At what pressure does the Young's modulus of LiH (rock salt) come to 191.88 GPa, within 5.00 GPa? The runs below, done with PBEsol in VASP 6.6.1, answer this. Keep in mind that we can run it at 0, 5, 10 and 20 GPa, and at no other setting.

The first run, at 5 GPa, gave 125.59 GPa.

That is too low, and from one run alone it isn't clear which way to go, so the second run was at 20 GPa. It gave 194.86 GPa. That meets the target within the tolerance, so there was no need to go further. In all, the search used two runs.